A search was made for the thickness of a film with (001) faces that brought the band gap of AlN (rock salt) to 3.075 eV, within 0.020 eV, using calculations with revPBE in FLEUR MaX-R8.1. The calculations used structures that had previously been relaxed with PBEsol. The calculations were restricted to 4, 6.1, 8.1 and 10.1 Å, and no other settings were available.

A first calculation was carried out at 10.1 Å and gave 3.491 eV. Because the opening run sat at an extreme of the range and its result exceeded the target, the search continued from the one side left open. Setting 6.1 Å was tried next and yielded 3.329 eV.

The direction of the last step was correct, but the target had not yet been reached. A run at 4 Å gave 3.081 eV. This met the target of 3.075 eV within the tolerance, and no further runs were made.